Question: at which biaxial strain in the (100) plane does the density of ZrPtS4 (P2/m) reach 5.99 g/cm³, within 0.01 g/cm³? Calculations with PBE+D3(BJ) in GPAW 26.7.0 are used to answer it. For this search, runs are limited to -3, -2, -1 and 0 %.

Run 1 is made at 0 %. Result: 5.84 g/cm³.

-2 % is chosen next because the value so far is too low and stretching a crystal usually lowers its density. It gives 5.99 g/cm³.

That lies within the tolerance, so no further run is needed. Total: two runs.